We want the biaxial strain in the (001) plane at which MgNiO2 (C2/m) has a density of 5.046 g/cm³, give or take 0.008 g/cm³. To find it we run rigid-ion Morse calculations with LAMMPS. What we have to work with is a fixed set of settings, namely -0.75, 0, +0.75 and +1.5 %.

We start at 0 %, which gives 5.102 g/cm³.
What we have so far is too high. Physics helps here: stretching a crystal usually lowers its density. Following that, the next setting is +0.75 %, and it gives 5.051 g/cm³.
So we have hit the target of 5.046 g/cm³ within the tolerance, and it took two runs in total.